## Finding the biaxial strain in the (111) plane at which Y2Ti2O7 (Fd-3m) reaches a target band gap

The band gap of Y2Ti2O7 (Fd-3m) depends on the biaxial strain in the (111) plane. Using HSE06 in the unnamed plane-wave code, we search for the setting that brings it to 4.461 eV, within 0.006 eV. The crystal structures had been relaxed with r2SCAN before these calculations. Calculations can be carried out only at the following settings: -1.6, -0.8, 0, +0.8 and +1.6 %.

Starting at 0 %, the value comes out as 4.491 eV. Too high so far. To find out which way the value moves, we try −0.8 % and obtain 4.519 eV. The last two runs suggest, by a linear estimate, a setting of about +0.86 %. The closest one available is +0.8 %, and it yields 4.459 eV. This result lies within the tolerance of the target, and the search ends here.